Which of 9 crystals of space group Immm that contain nitrogen has a transverse speed of sound of 3.6 km/s, within 0.1 km/s, is determined by calculating the transverse speed of sound for one candidate at a time with PBEsol in Quantum ESPRESSO.

Known values of mean atomic mass for all candidates are given in the following table.

| candidate | mean atomic mass (u) |
|---|---|
| Hf2SeN2 | 92.8 |
| Sc2GaN3 | 33.6 |
| Y2ScN3 | 44.1 |
| YIn2N3 | 60.1 |
| YSc2N3 | 36.8 |
| Sc2AlN3 | 26.5 |
| AlIn2N3 | 49.8 |
| Al2GaN3 | 27.6 |
| GaIn2N3 | 56.9 |

Among crystals of space group Immm that contain nitrogen, a higher mean atomic mass has mostly gone with a lower transverse speed of sound in earlier results. The choice of candidate is guided by this.

For Hf2SeN2, the first candidate, a transverse speed of sound of 2.6 km/s is obtained. With the result too low, YIn2N3 is calculated next, as its mean atomic mass of 60.1 u is lower. The value obtained is 3.5 km/s. This crystal is therefore the one sought, and the search ends after two runs.